This memo describes a search among 12 crystals that contain copper for one with an elastic constant C11 of 214.25 GPa, within 4.00 GPa. Candidates are calculated one by one with EAM in LAMMPS 22 Jul 2025. The following table summarises the volume per atom of the candidates, taken from earlier calculations.

| candidate | volume per atom (Å³) |
|---|---|
| NiCu2Pt (I4/mmm) | 11.7 |
| NiCu2Ag (P-3m1) | 13.4 |
| FeCu (P4/mmm) | 12.0 |
| ZrTiCu2 (P4mm) | 15.3 |
| Cu3Pt (Cu3Au type) | 11.8 |
| CoCu (R-3m) | 11.4 |
| TaAl6Cu (P4/mmm) | 16.0 |
| Cu3Pt2 (I4/mmm) | 12.9 |
| Co7Cu3 (P3m1) | 11.3 |
| CoCu2Ag (P-6m2) | 13.3 |
| TiCuW (P4/nmm) | 15.4 |
| Co3Ni3Cu2 (P-4m2) | 11.2 |

Earlier results for crystals that contain copper show that those with a larger volume per atom mostly have a lower elastic constant C11. This guides the choice of the next candidate. For CoCu2Ag, the first candidate, the calculated elastic constant C11 is 165.79 GPa. With the result too low, a candidate with a smaller volume per atom is selected, namely Co7Cu3 at 11.3 Å³. It yields 248.17 GPa. Drawing a straight line through the two most recent results gives a volume per atom of roughly 12.1 Å³. Among those left, FeCu (12.0 Å³) is nearest and yields 211.60 GPa. This crystal matches the target of 214.25 GPa within the tolerance. The search ends after three runs.